The aim is to identify, among 11 crystals that contain germanium, one whose mean nearest-neighbour distance equals 2.5419 Å within 0.0200 Å. Each candidate is calculated separately in tblite 0.8.0 using GFN1-xTB. The table below gives the known mean atomic mass for every candidate.

```
candidate  structure  mean atomic mass (u)
Ge7Sn            R3m                    78
Si2GeSn         Fmm2                    62
Ge7Sn             R3                    78
GeC           P6_3mc                    42
Si4Ge4SnC       Imm2                    53
Si2GeC3       P6_3mc                    27
Ge7Pb          I-42m                    89
Ge3Sn         P2_1/m                    84
SiGe4Sn5         R3m                    91
Si2Ge5Sn5         Cm                    84
SiGe5Sn2        Ama2                    79
```

Earlier results for crystals that contain germanium show that those with a higher mean atomic mass mostly have a larger mean nearest-neighbour distance. This trend guides the choice of the next candidate.

The initial calculation, for Ge7Sn (R3), returns 2.4880 Å. This lies below the target. With its higher mean atomic mass of 84 u, Ge3Sn is calculated next and gives 2.5257 Å. With this result inside the tolerance, the crystal sought has been found after two runs.